Searching crystals that contain gallium for a target refractive index

Among 13 crystals that contain gallium, the search looks for a refractive index of 2.189, within 0.050. Each candidate receives its own calculation with PBEsol in VASP 6.6.1. Earlier calculations give the minimum direct gap of each candidate, as the following table lists.

```
candidate          minimum direct gap (eV)
AlGa3P4 (P-4m2)                       1.49
GaAl3N4 (Pm)                          3.45
Ga2CdO4 (spinel)                      1.80
Sc2AlGaN4 (Cm)                        1.44
LiGaO2 (I4_1/amd)                     3.70
Al3GaAs2P2 (P3m1)                     1.30
ScGaCu2O4 (P-3m1)                     1.53
AlGa3P4 (Amm2)                        1.49
GaHO2 (Pnma)                          3.61
ScAlGa2N4 (Pm)                        2.78
Li2GaInO4 (P2/m)                      2.81
Na3GaO3 (C2/m)                        2.51
SrLaGaO4 (I4mm)                       3.49
```

Among crystals that contain gallium, a larger minimum direct gap mostly goes with a lower refractive index, according to earlier results. The search uses this to choose candidates. The first candidate is SrLaGaO4. Its refractive index is 2.127. Too low. A candidate with a smaller minimum direct gap follows, namely GaAl3N4 at 3.45 eV, and yields 2.199. This matches the target of 2.189, and the search ends after two runs.